This record addresses the following question: at which biaxial strain in the (0001) plane does the maximum zone-centre phonon frequency without LO shift of AlAgTe2 (P-3m1) reach 268 cm⁻¹, within 1 cm⁻¹? The answer is determined by calculations with PBE in VASP 6.6.1. The search is restricted to the computed settings, namely -1.5, 0, +1.5 and +3 %.

At 0 %, the initial calculation yields 263 cm⁻¹. Being too low, the result calls for a second run. With no direction known from one run, -1.5 % is chosen, giving 268 cm⁻¹. This value lies within the tolerance of the target, and the search stops after two runs.